To find a crystal among 9 crystals of space group Imm2 whose density is 5.4 g/cm³, within 0.1 g/cm³, we run GFN1-xTB calculations in tblite 0.8.0 for one candidate at a time.

For each candidate, the mean atomic mass is known in advance, as listed here.

| candidate | mean atomic mass (u) |
|---|---|
| In5SbP4 | 82 |
| Al2GaAs3 | 58 |
| Mo3SnSe8 | 87 |
| Si7Ge3Sn4 | 64 |
| Si4GeSn | 51 |
| Si5Ge3Sn2 | 60 |
| B3SbN4 | 26 |
| AlGa2In2P5 | 55 |
| Ti2SeS | 52 |

Earlier results for crystals of space group Imm2 show that those with a higher mean atomic mass mostly have a higher density. This guides the choice of the next candidate. A first calculation for AlGa2In2P5 yields a density of 3.9 g/cm³. The result is too low. Following the rule of thumb, we pick Mo3SnSe8, which has a higher mean atomic mass of 87 u, and obtain 7.1 g/cm³. From a linear estimate based on the last two candidates, a mean atomic mass of about 70 u should meet the target. The nearest remaining crystal is Si7Ge3Sn4, with 64 u, and its result is 4.2 g/cm³. This is too low, so we turn to a crystal with a higher mean atomic mass: In5SbP4, with 82 u. It gives 4.9 g/cm³. Here the search comes to an end without success. According to the guiding rule and the values computed so far, the wanted crystal should have a mean atomic mass from 82 u to 87 u, but no untried candidate lies in that range. The nearest result was that of In5SbP4, 4.9 g/cm³.